Finding a crystal with a wanted Young's modulus among crystals of space group R3m that contain arsenic

Among 13 crystals of space group R3m that contain arsenic, which reaches a Young's modulus of 71.1 GPa to within 2.0 GPa? Calculations with MACE 0.3.16 at the MACE-MPA-0 level, one crystal at a time, decide it. Below are the volumes per atom of the candidates, as found in earlier calculations.

| candidate | volume per atom (Å³) |
|---|---|
| AlGaIn2SbAs3 | 28.251 |
| CuGeAsS | 20.661 |
| AlInAs2 | 26.285 |
| Al4Ga3As7 | 23.479 |
| Al2Ga3Bi2As3 | 27.601 |
| MgSnAsP | 26.965 |
| AlIn3Sb3As | 32.759 |
| Ga4BSb2As3 | 23.722 |
| Zr2Fe2AsI | 17.219 |
| Al4In3As3P4 | 24.152 |
| Al3Ga2Sb2As3 | 25.854 |
| CuSiAsS | 19.432 |
| LaLuBiAs | 29.583 |

For crystals of space group R3m that contain arsenic, earlier results mostly pair a larger volume per atom with a lower Young's modulus, and this guides the search. For Al4In3As3P4, the first candidate, the result is 83.6 GPa. Since the value is too high, we pick Al3Ga2Sb2As3 with its larger volume per atom (25.854 Å³) and obtain 71.7 GPa. That is within tolerance. This crystal is the one looked for, and the search ends.